Which of these 9 crystals of space group I4mm has a formation energy of -1.927 eV/atom, within 0.060 eV/atom? I calculated the formation energy one candidate at a time with rVV10 in the unnamed plane-wave code.

Earlier calculations give the mean nearest-neighbour distance of every candidate, listed below.

| candidate | mean nearest-neighbour distance (Å) |
|---|---|
| Zr4Ti4ZnAg3 | 2.8643 |
| ZnCd3O4 | 2.1267 |
| Zr4Ti4CdAg3 | 2.8798 |
| Mg5CdPb6O12 | 2.1709 |
| HfPdPbO4 | 2.0504 |
| Ge3SnO4 | 2.1195 |
| HfNiPbO4 | 2.0189 |
| Cd3PbO4 | 2.2681 |
| HfPtPbO4 | 2.0417 |

For crystals of space group I4mm, previous results show the formation energy is mostly higher where the mean nearest-neighbour distance is larger. We use this to pick the next candidate.

First candidate: HfPtPbO4. Its formation energy comes out at -1.576 eV/atom. Too high. Going to a smaller mean nearest-neighbour distance, I picked HfNiPbO4 (2.0189 Å), which gives -1.954 eV/atom. That matches the target of -1.927 eV/atom, and the search is done after two runs.